Task: find the share of P replaced by As at which the maximum zone-centre vibration frequency of AlP (R-3m) reaches 452.95 cm⁻¹, within 3.00 cm⁻¹. Calculations use LDA in CP2K 2026.2. The run grid is fixed at 0, 25, 50, 75 and 100 %. Points between these settings cannot be run.

The first run is at 75 %. It gives 413.49 cm⁻¹. Too low, and one point cannot show the trend. Second run at 25 %: 454.63 cm⁻¹.

The result is close enough to 452.95 cm⁻¹. The search ends here, after two runs. An exact 452.95 cm⁻¹ would fall near 27.0 %, interpolated between runs.